Calculations with PBEsol in VASP determine at which strain along [0001] under uniaxial stress the volume per atom of B2SbP (R3m) comes to 14.827 Å³ within 0.030 Å³. The available settings are limited to -3, -1.5, 0, +1.5 and +3 %.

We start at 0 % and obtain 14.667 Å³.

So far the result is too low. From physics, stretching a crystal usually gives it more volume. This points to +3 %, and the run gives 15.003 Å³.

The last two runs define a straight line that meets the target at about +1.4 %. We therefore calculate at +1.5 %, the nearest option, which gives 14.832 Å³.

The search therefore ends after three runs, since the result falls within the tolerance.

We summarize all of these runs in the table below, listed in the order in which they ran.

```
strain (%),volume per atom (Å³)
0,14.667
3,15.003
1.5,14.832
```